## Finding a crystal with a given transverse speed of sound among crystals that contain aluminium

The task is to find, among 11 crystals that contain aluminium, a crystal whose transverse speed of sound is 1.475 km/s. A deviation of 0.090 km/s is allowed. The calculations use SevenNet-0 in SevenNet, one crystal after another.

Each candidate comes with a known mean atomic mass, shown in the table.

```
candidate   structure  mean atomic mass (u)
AlGa2InO6          R3                  37.7
AlAuTe2          P3m1                 119.8
ScAl3O6           R32                  22.2
AlNi6Ru        P4/mmm                  60.0
TiAl2Ag        P4/mmm                  52.4
AlInO3             R3                  38.0
AlIr        CsCl type                 109.6
AlIn2As3         P3m1                  80.2
BaAlGaH2O3      P-62c                  35.5
Ba2NbAlO6       Fm-3m                  49.1
Al2WMo3          P2/m                  87.6
```

Earlier results for crystals that contain aluminium show that those with a higher mean atomic mass mostly have a lower transverse speed of sound. We use this to choose the next candidate.

First we calculate AlAuTe2. This gives 1.181 km/s. The result lies below the target. So we turn to AlIr, which has a lower mean atomic mass of 109.6 u. Its value is 1.506 km/s. The search ends here, since this crystal is the one we looked for.